## What biaxial strain in the (100) plane gives La2LuY3O9 (Cm) the wanted volume per atom

I search for the biaxial strain in the (100) plane that gives La2LuY3O9 (Cm) a volume per atom of 14.827 Å³ (tolerance 0.020 Å³), calculating with SevenNet-0 in SevenNet 0.13.0. I can only run the calculations at -3, -2, -1 and 0 %.

At -3 % the first run gives 14.475 Å³. The value so far is too low. Since stretching a crystal usually gives it more volume, I moved to -2 %, which gives 14.588 Å³. Taking the last two points as a straight line puts the target at roughly +0.1 %, so I go to 0 %, the nearest setting. It gives 14.841 Å³. The result matches the target of 14.827 Å³ closely enough, so I end the search.